I wanted the biaxial strain in the (001) plane at which AlGaCu2O4 (C2/m) has a minimum direct gap of 1.451 eV, to within 0.007 eV. To find it, I ran PBE in Quantum ESPRESSO. Runs are possible at -1.5, -1, -0.5 and 0 % and at no other settings.

I started at -1 %, which gives 1.497 eV.

The result is too high. I made a second run at -0.5 % to find the direction, and it gives 1.448 eV.

That is within the tolerance, so the search ends here.